### Which of the crystals of the Cu3Au type has the wanted elastic constant C12

The goal is an elastic constant C12 of 138 GPa, with a tolerance of 4 GPa, among 12 crystals of the Cu3Au type. We work through them one by one with PET-OMAD-S calculations in UPET.

The table below lists the mean nearest-neighbour distance for every candidate, taken from earlier calculations.

```
candidate,mean nearest-neighbour distance (Å)
InPd3,2.807
AgAu3,2.877
CdAu3,2.912
Cu3As,2.613
MgPd3,2.762
PtRu3,2.686
Sc3In,3.151
Ag3As,2.887
ZrPd3,2.806
NiMo3,2.707
ScRh3,2.736
Pt3Sn,2.831
```

For crystals of the Cu3Au type, the mean nearest-neighbour distance and the elastic constant C12 have mostly moved in opposite directions in earlier results: a larger mean nearest-neighbour distance, a lower elastic constant C12. That tells us where to look next. The first candidate is ZrPd3, which gives 133 GPa. We're under the target, so the next candidate should have a smaller mean nearest-neighbour distance. MgPd3 has 2.762 Å, and it comes out at 136 GPa. This is close enough to the target of 138 GPa, so the search can stop with this crystal.